Screening crystals of space group Cm for a target maximum zone-centre phonon frequency without LO shift

The goal is a maximum zone-centre phonon frequency without LO shift of 623.2 cm⁻¹, to within 20.0 cm⁻¹, among 9 crystals of space group Cm. Candidates are calculated one after another with PET-OMAD-S in UPET 0.3.1. Already available for every candidate is its mean atomic mass:

| candidate | mean atomic mass (u) |
|---|---|
| Ga2InBi2As | 124.5 |
| Ge3C | 57.5 |
| Sb2As2Te5Se | 111.0 |
| VW2Si3 | 83.8 |
| VW3CN3 | 82.1 |
| Zn5Te3Se2 | 86.8 |
| AlGaIn4P6 | 61.8 |
| Ge11Sn3 | 82.5 |
| AlGa6As5N2 | 60.6 |

Earlier results for crystals of space group Cm show that those with a higher mean atomic mass mostly have a lower maximum zone-centre phonon frequency without LO shift. This guides the choice of candidates.

1. VW2Si3 comes first and gives 446.5 cm⁻¹.
2. The value falls short of the target, so the next candidate has a lower mean atomic mass. AlGaIn4P6, at 61.8 u, gives 400.4 cm⁻¹.
3. Against the rule of thumb, the value for AlGaIn4P6 is further from the target. The mean atomic mass is clearly not the whole story. Since that is too low, Ge3C, with a lower mean atomic mass of 57.5 u, is next. Result: 617.6 cm⁻¹.

That is the crystal sought. Search complete after three runs.